At which biaxial strain in the (001) plane does the minimum direct gap of YSc2In2N5 (Imm2) equal 1.262 eV, within 0.010 eV? r2SCAN+D3(BJ)+SOC calculations in the unnamed plane-wave code are used to answer this. All structures used here had previously been relaxed with r2SCAN. Runs are available at -2, -1, 0, +1 and +2 % and at no intermediate or further settings.

A first run at +1 % results in 1.477 eV. The result is too high. A second run at 0 % is needed to see the direction of the change and gives 1.416 eV.

From the last two runs, a linear estimate gives roughly -2.5 %. The next run is therefore at -2 %, the nearest possible setting, and gives 1.265 eV. This is within the tolerance, so the search ends after three runs.